# Search over thickness of a hydrogen-capped film with (111) faces for a target band gap in Ge (diamond)

For Ge (diamond), we look for the thickness of a hydrogen-capped film with (111) faces that gives a band gap of 0.72 eV within 0.02 eV, using PBE+D3(BJ) calculations in VASP. We first relax all structures with PBEsol and then run the calculations on them. We restrict the calculations to the settings 6.6, 9.8, 13.1 and 16.4 Å, since the setup admits no others.

We start at 9.8 Å and obtain 0.48 eV.

Too low. A single run gives no direction, so we add a run at 13.1 Å, which yields 0.38 eV.

The direction is wrong. We switch to the other side with a run at 6.6 Å, which yields 0.71 eV.

With this result inside the tolerance around the target of 0.72 eV, the search concludes after three runs.